The search varies the biaxial strain in the (001) plane until the lattice thermal conductivity at 300 K of CaSe (rock salt) matches 13.34 W/(m K) within 0.30 W/(m K), using PBEsol in VASP. Runs are possible at -1, 0, +1 and +2 % only.

The initial setting is 0 %, and the result is 15.01 W/(m K).

This is above the target. One run does not show which way to move, so a second run follows at +1 %. It gives 13.24 W/(m K). This meets the target of 13.34 W/(m K) within the tolerance, so no further run follows.